Calculations with PBE+D3(BJ), carried out in the unnamed plane-wave code, are used to find the pressure at which Ga2CdAs2 (Cmmm) has a volume per atom of 19.53 Å³, to within 0.10 Å³. At settings other than 0, 2, 4 and 6 GPa, no runs could be done.

The first run, at 0 GPa, gives 20.39 Å³.
It is known that pressure lowers the volume per atom. With the current value too high, the search therefore moves to 4 GPa, where the result is 19.25 Å³.
Between 0 GPa and 4 GPa the result passes the target. A run at the intermediate setting 2 GPa gives 19.77 Å³.
No available setting meets the tolerance. The target of 19.53 Å³ lies between the results for the neighbouring settings 2 GPa and 4 GPa, of which 2 GPa comes closer, at 19.77 Å³. A straight line through the two results reaches the target near 2.9 GPa.